Which of 11 point defects in crystals that contain iron reaches a substitution energy of 3.45 eV, within 0.20 eV? Candidates are calculated one after another with r2SCAN in the unnamed plane-wave code. For each candidate, the change in volume per atom is available from earlier calculations. The values are as follows.

```
candidate   crystal structure                      defect  change in volume (%)
FeNi                   P4/mmm  Co-doped, cell of 32 atoms                -0.251
CsFeS2                   Immm   P-doped, cell of 32 atoms                -0.077
LiLa2FeO6                 R-3   F-doped, cell of 40 atoms                 0.205
La2FeCoSi2              P-4m2  Ge-doped, cell of 24 atoms                 0.244
FeNi3              Cu3Au type  Zn-doped, cell of 32 atoms                 0.113
TiFe4Si3               P4/mmm  As-doped, cell of 32 atoms                 0.883
Fe2B                   I4/mcm  Al-doped, cell of 24 atoms                 5.043
FeNi4Pd2Pt               P4mm  Al-doped, cell of 32 atoms                -0.747
FeCo2Si               Heusler  Pb-doped, cell of 32 atoms                 3.542
Nb2FePtSn2              I-42d   P-doped, cell of 24 atoms                -1.895
AlFe3                   Fm-3m  Co-doped, cell of 32 atoms                -0.196
```

The choice is guided by earlier results for point defects in crystals that contain iron: where the change in volume per atom is larger, the substitution energy is mostly higher as well.

The first candidate is Co-doped AlFe3, with a substitution energy of -0.17 eV. To raise the value, Pb-doped FeCo2Si (change in volume per atom 3.542 %, so larger) is tried: 3.58 eV. Search complete: Pb-doped FeCo2Si, with 3.58 eV, after two runs.